PBE0@PBE calculations in GPAW, one candidate at a time, are used to find which of 8 single layers has an electron affinity of 3.477 eV to within 0.060 eV. Structures were relaxed beforehand with PBEsol.

Earlier calculations give the band gap of each candidate:

```
candidate    band gap (eV)
SnSeO4                 5.5
GaIn3Se4               3.2
WO2                    2.8
SnSe2                  2.1
Sb2Se3                 1.9
SrIF                   6.5
GeSn2S3                2.7
TaNbSe2S2I4            2.9
```

Earlier results for single layers show that those with a larger band gap mostly have a smaller electron affinity. This guides the choice of the next candidate. The first candidate is WO2. Its electron affinity comes out as 4.167 eV. Too high. GaIn3Se4, whose band gap is 3.2 eV, is larger in band gap and gives 3.579 eV. To bring the value down, SnSeO4 is chosen for its larger band gap (5.5 eV). Result: 3.466 eV. This crystal meets the target within the tolerance. The search stops here.